**Which of the crystals of three elements reaches the wanted electronic permittivity**

Which of 10 crystals of three elements has an electronic permittivity of 2.030, within 0.200? The candidates were calculated one at a time with PBE in Quantum ESPRESSO 7.5 to answer this. For each candidate, the band gap is already known from previous calculations and is shown below.

| candidate | band gap (eV) |
|---|---|
| K2HfCl6 (Fm-3m) | 4.151 |
| LaYO3 (P3m1) | 4.042 |
| KIO3 (R3m) | 2.536 |
| KNbO3 (R3m) | 2.458 |
| CaMgF4 (I4_1md) | 6.579 |
| YAlN2 (R3m) | 1.772 |
| ZnCO3 (R-3c) | 3.597 |
| GaBO3 (R-3c) | 3.825 |
| KCaF3 (cubic perovskite) | 6.168 |
| PbZrO3 (P4mm) | 2.240 |

Earlier results for crystals of three elements show that those with a larger band gap mostly have a lower electronic permittivity, and this guided the choice of candidates.

For KIO3, the first candidate, the calculated electronic permittivity is 3.508. The value is too high, which points to a crystal with a larger band gap, and LaYO3, whose band gap is 4.042 eV, yields 4.598. The value for LaYO3 runs counter to the rule of thumb and moves away from the target, so the band gap alone does not settle the matter, and the search continues. To bring the value down, the search moves to a larger band gap and takes CaMgF4 (6.579 eV), which gives 2.060. The value is close enough to 2.030 to identify this crystal as the one sought, after three runs.